### Control of band gap in La2SeO2 (P-3m1) by biaxial strain in the (0001) plane

At which biaxial strain in the (0001) plane does the band gap of La2SeO2 (P-3m1) come to 2.26 eV, within 0.01 eV? Calculations with PBEsol, performed in Quantum ESPRESSO, are used to answer this. All crystal structures had been relaxed with PBE before the present calculations were made. Only the following settings can be evaluated: -3, -2, -1 and 0 %.

A first calculation at 0 % yields 2.31 eV.

The opening run was placed at the end of the range and returned a value above the target. This leaves candidate settings on one side only. The run at -2 % follows and yields 2.18 eV.

A straight line through the last two runs reaches the target at about -0.8 %. The nearest available setting is -1 %, which gives 2.25 eV.

The result is close enough to the target, and the search stops after three runs.